Among 13 crystals that contain mercury, we look for a bulk modulus of 25 GPa within 1 GPa, computing each candidate with PBE+D3(BJ) in SIESTA 5.4.2. Earlier calculations give the mean nearest-neighbour distance for every candidate, as the following table shows.

```
candidate        structure  mean nearest-neighbour distance (Å)
Mg3HgO4               Cmmm                                 2.15
ZnHgTeSe              P3m1                                 2.57
MgHg3Te2S2            P3m1                                 2.63
ZnIn4HgS8            F-43m                                 2.51
CdHgTeSe              P3m1                                 2.72
CdHg3Te4             P-43m                                 2.81
CsHgSb            P6_3/mmc                                 3.21
HgCdTe2              P-4m2                                 2.81
ZnCdHgS3              P3m1                                 2.45
ZnCdHgSe3             P3m1                                 2.58
Zn3Hg3Te2Se3S         P31m                                 2.52
HgTe           zinc blende                                 2.80
MgZnCdHgTe4            I-4                                 2.72
```

Among crystals that contain mercury, a larger mean nearest-neighbour distance has mostly gone together with a lower bulk modulus in earlier results, and the search makes use of this.

We begin with MgHg3Te2S2 and find 49 GPa. Too high. Next comes CdHg3Te4, with a larger mean nearest-neighbour distance of 2.81 Å. We obtain 49 GPa. To lower the result, we pick CsHgSb, whose mean nearest-neighbour distance is larger at 3.21 Å. The calculation gives 25 GPa. That is within the tolerance, so the search has found its crystal.